The target is a mean nearest-neighbour distance of 2.5525 Å for Cd4TeSeS2 (Pm), with a tolerance of 0.0010 Å. The setting varied is pressure, and each point is calculated with Stillinger-Weber in LAMMPS 22 Jul 2025. The accessible settings are limited to 0, 0.5, 1, 1.5 and 2 GPa.

The search begins at 0 GPa, with a result of 2.5712 Å. The search moves to 0.5 GPa, because the value is too high and pressure usually brings the atoms closer together. The result there is 2.5636 Å. A straight line through the last two runs reaches the target at about 1.23 GPa. The nearest available setting is 1 GPa, which gives 2.5562 Å. The change was in the right direction but too small, so the next run is at 2 GPa. It gives 2.5420 Å. With the target bracketed by the runs at 1 GPa and 2 GPa, the run at 1.5 GPa gives 2.5490 Å. Between the neighbouring settings 1 GPa and 1.5 GPa, the result crosses 2.5525 Å, but neither setting lands within the tolerance. The nearest result is 2.5490 Å, at 1.5 GPa. Interpolating linearly between the two gives about 1.26 GPa for the target.